For CuBiS2 (Pnma), the biaxial strain in the (001) plane was sought at which the minimum direct gap equalled 0.582 eV to within 0.009 eV. The minimum direct gap was calculated with PBE using VASP. Only the settings 0, +1.2, +2.4 and +3.6 % were accessible to the calculations.

The initial setting was 0 %, for which 0.650 eV was obtained. Because the opening run sat at an extreme of the range and its result exceeded the target, the search continued from the one side left open. Setting +1.2 % was tried next and yielded 0.588 eV. The value was within the tolerance, so the search concluded after two runs.